### Which of the crystals of three elements meets the density requirement

We search 11 crystals of three elements for a density of 8.10 g/cm³ within 0.30 g/cm³, running PBEsol in VASP 6.6.1 on one candidate after another.

We have the mean atomic mass for all candidates in advance, as listed here.

| candidate | structure | mean atomic mass (u) |
|---|---|---|
| ScAlN2 | P4/mmm | 25.0 |
| FeNi2Pt3 | P2/m | 126.4 |
| Ti2AlGa | Pmmm | 48.1 |
| Cu3SbSe4 | P-43m | 78.5 |
| SiSn3C4 | P-43m | 54.0 |
| MgGa6Co6 | P6/mmm | 61.2 |
| FeRuSi4 | R-3m | 44.9 |
| Al2AsP | Ima2 | 40.0 |
| Hf3CrN4 | Pm-3m | 80.4 |
| CrPbO4 | P2_1/c | 53.9 |
| FeNi6Pt | Cmcm | 75.4 |

Among crystals of three elements, those with a higher mean atomic mass mostly have a higher density, according to earlier results. We use this to choose the next candidate.

The first calculation, for Hf3CrN4, returns a density of 12.29 g/cm³.

That is too high, so the next candidate has a lower mean atomic mass: CrPbO4, at 53.9 u. It gives 6.19 g/cm³.

A straight line through the last two results puts the target at a mean atomic mass of about 62.2 u. The closest remaining candidate is MgGa6Co6, at 61.2 u, and it gives 7.93 g/cm³.

This crystal meets the target of 8.10 g/cm³, so the search ends after three runs.